PBEsol calculations in Quantum ESPRESSO 7.5 are used to find the pressure at which the lattice parameter a of YNi4B (P6/mmm) equals 4.848 Å to within 0.005 Å. Runs are available at 0, 2.5, 5, 7.5 and 10 GPa and at no other settings.

A first calculation at 0 GPa returns 4.916 Å. The value obtained so far is too high. Since pressure usually shortens the lattice parameters, the next run uses 5 GPa, which gives 4.868 Å.

A straight line through the last two runs reaches the target at about 7.1 GPa. The nearest available setting is 7.5 GPa, which gives 4.845 Å. The result is close enough to the target of 4.848 Å, and no further runs are needed.